Which of 11 films with (010) faces has an ionisation energy of 5.145 eV, within 0.100 eV? The ionisation energy is calculated for one candidate at a time, with PBE+rVV10L in VASP 6.6.1. Structural relaxation was done beforehand, with PBEsol.

Below, the band gap of each candidate is given as found in earlier calculations.

```json
[
  {"candidate": "PbF2(010)", "crystal structure": "Pnma", "film": "7.7 Å", "band gap (eV)": 4.35},
  {"candidate": "ScAlIn2N4(010)", "crystal structure": "–", "film": "8 Å, N at the surface", "band gap (eV)": 1.17},
  {"candidate": "Ge2Sb2Te5(010)", "crystal structure": "Cm", "film": "6.0 Å", "band gap (eV)": 0.51},
  {"candidate": "Sc5Al5In10Sb4N16(010)", "crystal structure": "–", "film": "8 Å, Sb at the surface", "band gap (eV)": 0.91},
  {"candidate": "Ca2SnO4(010)", "crystal structure": "Pbam", "film": "9.7 Å", "band gap (eV)": 2.69},
  {"candidate": "AlGa2As3(010)", "crystal structure": "Imm2", "film": "18.1 Å", "band gap (eV)": 0.83},
  {"candidate": "RbYCdAs2(010)", "crystal structure": "Cmc2_1", "film": "15.0 Å", "band gap (eV)": 0.28},
  {"candidate": "AlGaInAs3(010)", "crystal structure": "Imm2", "film": "8.2 Å", "band gap (eV)": 0.96},
  {"candidate": "ZrHfO4(010)", "crystal structure": "Pc", "film": "10.1 Å", "band gap (eV)": 3.43},
  {"candidate": "SnPb5Se6(010)", "crystal structure": "C2/m", "film": "12.9 Å", "band gap (eV)": 0.54},
  {"candidate": "YIn2N3(010)", "crystal structure": "Immm", "film": "7.2 Å", "band gap (eV)": 0.40}
]
```

Earlier results for films with (010) faces show that those with a larger band gap mostly have a higher ionisation energy. This guides the choice of candidates. The search begins with YIn2N3(010). Its ionisation energy is 4.113 eV. To bring the value up, the search moves to a larger band gap. With 1.17 eV, ScAlIn2N4(010) is chosen, and it gives 4.899 eV. The result lies below the target. The next candidate therefore has a larger band gap: Ca2SnO4(010), at 2.69 eV, which gives 5.193 eV. This is the crystal that was sought, and no further candidates need to be checked.